**Finding a prescribed mean nearest-neighbour distance within crystals that contain tungsten**

The task is to find, among 11 crystals that contain tungsten, a crystal whose mean nearest-neighbour distance is 1.9018 Å, with a tolerance of 0.0300 Å. Each candidate is calculated in turn using SevenNet-0 in SevenNet. The candidates, with their known mean atomic mass, are listed in the following table.

| candidate | structure | mean atomic mass (u) |
|---|---|---|
| Ba2WTeO8 | I-4 | 59.51 |
| WMoC2 | P-6m2 | 75.95 |
| HfWC2 | P-6m2 | 96.59 |
| CaWO4 | I4_1/amd | 47.99 |
| CeWPb2S6 | P4/mmm | 93.07 |
| WMoO6 | P42_12 | 46.97 |
| WSiC2 | Pmc2_1 | 58.99 |
| AlWB3 | Cm | 48.65 |
| Zr2V2WMo | C2/m | 94.02 |
| VW3Si7Ge | Imm2 | 72.64 |
| ZrTiW2Si4 | Pmm2 | 77.39 |

Earlier results for crystals that contain tungsten show that those with a higher mean atomic mass mostly have a larger mean nearest-neighbour distance. This guides the choice of the next candidate. The search begins with Ba2WTeO8, for which the calculation gives 1.9974 Å. The result is above the target. We therefore move to a lower mean atomic mass and take WSiC2 (58.99 u), which gives 1.9001 Å. That matches the target, 1.9018 Å, and the search ends here.